The thickness of a film with (11-20) faces required for a chosen mean nearest-neighbour distance in TaN (WC type)

The mean nearest-neighbour distance of TaN (WC type) depends on the thickness of a film with (11-20) faces. We seek the setting that gives 2.1248 Å, within 0.0030 Å, using calculations with PET-OMAD-S in UPET. Calculations are available only at the following settings: 4.4, 5.9, 7.4 and 8.9 Å.

The first run, at 4.4 Å, gives 2.0823 Å.

The first run was placed at one end of the range of settings, and its result came out too low. Only settings on one side are left to try, so the search moves to 5.9 Å, which gives 2.0935 Å.

Since the last step moved toward the target without reaching it, we continue to 8.9 Å, where the result is 2.1335 Å.

The runs at 5.9 Å and 8.9 Å bracket the target. A calculation at 7.4 Å, between these two, gives 2.1244 Å.

The result therefore meets the target within the tolerance. In total, four runs were needed.